Search among 12 crystals of four elements for a band gap of 3.030 eV, tolerance 0.200 eV. Each candidate run separately with r2SCAN in VASP. Crystal structures: relaxed with PBEsol first. The values here were calculated on those. Each candidate's mean atomic mass is already available. Here it is.

```json
[
  {"candidate": "Ni6Cu2AuSn3", "structure": "Immm", "mean atomic mass (u)": 86.0},
  {"candidate": "Gd2AlGaO6", "structure": "R3", "mean atomic mass (u)": 50.7},
  {"candidate": "YbYAl2O6", "structure": "P-3m1", "mean atomic mass (u)": 41.2},
  {"candidate": "Ni2Pt2Si3Ge", "structure": "Pm", "mean atomic mass (u)": 83.1},
  {"candidate": "ZrTi2TaSi4", "structure": "Pm", "mean atomic mass (u)": 60.0},
  {"candidate": "LaYCO", "structure": "R3m", "mean atomic mass (u)": 64.0},
  {"candidate": "Al2SiGeO7", "structure": "Cm", "mean atomic mass (u)": 24.2},
  {"candidate": "HfSiGe2O8", "structure": "C2/m", "mean atomic mass (u)": 40.0},
  {"candidate": "KTi2AlO6", "structure": "Amm2", "mean atomic mass (u)": 25.8},
  {"candidate": "Co2Ni2Pt3Ru", "structure": "P4mm", "mean atomic mass (u)": 115.2},
  {"candidate": "GaIn3SbP3", "structure": "Pmm2", "mean atomic mass (u)": 78.6},
  {"candidate": "YNbSN2", "structure": "P-6m2", "mean atomic mass (u)": 48.4}
]
```

Among crystals of four elements, earlier results link a higher mean atomic mass to a smaller band gap in most cases. The choice follows this.

YNbSN2 first. Result: 0.419 eV.

Too low a result points to a lower mean atomic mass, and Al2SiGeO7, at 24.2 u, is calculated next, yielding 4.408 eV.

From the last two results, a straight line points to a mean atomic mass of about 32.6 u. Ran KTi2AlO6 (25.8 u): 3.450 eV.

Over target, so higher mean atomic mass next. Candidate HfSiGe2O8, mean atomic mass 40.0 u. Result: 3.072 eV.

This crystal is the one we wanted. Search done after four runs.